Which of the crystals of space group Pm that contain arsenic meets a target minimum optical phonon frequency

One at a time, 9 crystals of space group Pm that contain arsenic are calculated with SevenNet-l3i5 in SevenNet until one reaches a minimum optical phonon frequency of 71.09 cm⁻¹, within 3.00 cm⁻¹. The bulk modulus of every candidate is known from earlier calculations:

```
candidate,bulk modulus (GPa)
Mn3FeAs4,110.2
In8As3P5,53.2
Ta2NbAs2P,136.6
In2AsP,52.0
Ga4Sb2AsP,51.5
Al3As3N8,155.7
Al8As3P5,79.1
Cu4BiAs3S4,55.5
FeOsSb3As,112.5
```

The choice draws on earlier results for crystals of space group Pm that contain arsenic: there, a higher bulk modulus usually comes with a higher minimum optical phonon frequency. The first candidate is In2AsP, with a minimum optical phonon frequency of 45.09 cm⁻¹. Since the result lies below the target, Al8As3P5 comes next, with a higher bulk modulus of 79.1 GPa. Its value is 66.54 cm⁻¹. This is too low, so the next candidate has a higher bulk modulus: FeOsSb3As, at 112.5 GPa. It gives 69.62 cm⁻¹. That matches the target of 71.09 cm⁻¹, so this is the crystal sought. The search ends after three runs.